The task is to locate the strain along [001] under uniaxial stress for which the uniaxial stress of Al5AsP4 (I-4) equals -1.478 GPa, with a tolerance of 0.200 GPa. All runs use GFN1-xTB in tblite 0.8.0. Calculations are available only at -2.4, -1.2, +1.2 and +2.4 %, so the question can be answered only for these settings.

At +2.4 %, the initial calculation yields 1.639 GPa. As the result is too high and more stretching needs more tensile stress, the search moves to +1.2 %. That run gives 0.798 GPa.

A linear estimate based on the last two results gives about -2.0 %. At -2.4 %, the nearest available setting, the value is -1.457 GPa. Since the target of -1.478 GPa is met within the tolerance, the search stops here.

All calculations made in the course of the search appear in the following table, in chronological order.

| strain (%) | uniaxial stress (GPa) |
|---|---|
| 2.4 | 1.639 |
| 1.2 | 0.798 |
| -2.4 | -1.457 |